Goal: a density of states near the Fermi level of 0.17 states/eV per atom, within 0.03 states/eV per atom, among 11 crystals of space group Pm-3m. Method r2SCAN, program unnamed, one crystal per run. Earlier calculations give the following volume per atom for the candidates.

<table>
<tr><th>candidate</th><th>volume per atom (Å³)</th></tr>
<tr><td>MgSc3O</td><td>18.0</td></tr>
<tr><td>La3SnO</td><td>25.9</td></tr>
<tr><td>La3AlN</td><td>26.5</td></tr>
<tr><td>YSc3N</td><td>20.0</td></tr>
<tr><td>La3GaO</td><td>25.1</td></tr>
<tr><td>YC6</td><td>9.5</td></tr>
<tr><td>Hf3TiN4</td><td>11.2</td></tr>
<tr><td>Zn4TeSe3</td><td>20.0</td></tr>
<tr><td>Y3AlO</td><td>21.0</td></tr>
<tr><td>Hf3CdN4</td><td>12.0</td></tr>
<tr><td>HfNb3CN3</td><td>11.1</td></tr>
</table>

Guide for the search: in earlier results for crystals of space group Pm-3m, density of states near the Fermi level mostly rises with volume per atom, a larger volume per atom going with a higher density of states near the Fermi level.

Run 1, MgSc3O: density of states near the Fermi level 0.52 states/eV per atom.

Above target. The next candidate, Hf3CdN4, has a smaller volume per atom of 12.0 Å³ and returns 0.16 states/eV per atom.

Accepted as the crystal looked for. Total: two runs.